Which of the point defects in crystals that contain magnesium reaches the wanted defect formation energy?

The goal is a defect formation energy of 8.916 eV, within 0.200 eV, among 10 point defects in crystals that contain magnesium. We calculate candidates one by one with MACE-MPA-0+D3(BJ) in MACE. The table below lists the outward shift of the neighbours of each candidate from earlier calculations.

| candidate | crystal structure | defect | mean outward shift of neighbours (Å) |
|---|---|---|---|
| Mg2TiGeO6 | R3 | Ge-on-Ti antisite, cell of 40 atoms | 0.0 |
| MgZnSi2O6 | R3 | Zn-on-Mg antisite, cell of 40 atoms | 0.0 |
| MgTi2CdO6 | R3 | Cd-on-Ti antisite (site 1 of 2), cell of 40 atoms | 0.2 |
| Mg2SiO4 | spinel | Mg vacancy, cell of 55 atoms | 0.1 |
| Mg3H4O5 | P-3m1 | H vacancy (site 2 of 2), cell of 47 atoms | -0.2 |
| MgZnCdO3 | Cm | Cd vacancy (site 1 of 2), cell of 35 atoms | 0.1 |
| MgZnO2 | P3m1 | O vacancy (next to 1 Mg and 3 Zn), cell of 31 atoms | -0.2 |
| MgS | P6_3mc | S vacancy (site 2 of 4), cell of 47 atoms | -0.3 |
| Mg2Al3GaO8 | Cm | Ga-on-Al antisite (site 2 of 3), cell of 28 atoms | 0.1 |
| MgZn4O5 | R-3m | O vacancy (site 1 of 3), cell of 39 atoms | 0.0 |

Earlier results for point defects in crystals that contain magnesium show that those with a larger outward shift of the neighbours mostly have a higher defect formation energy. We use this to guide the choice.

First comes the Cd vacancy in MgZnCdO3, with a result of 3.888 eV.

We need a higher result, so we take the Cd-on-Ti antisite in MgTi2CdO6, with a larger outward shift of the neighbours of 0.2 Å. The calculation gives 8.961 eV.

The Cd-on-Ti antisite in MgTi2CdO6 meets the target with 8.961 eV, after two runs.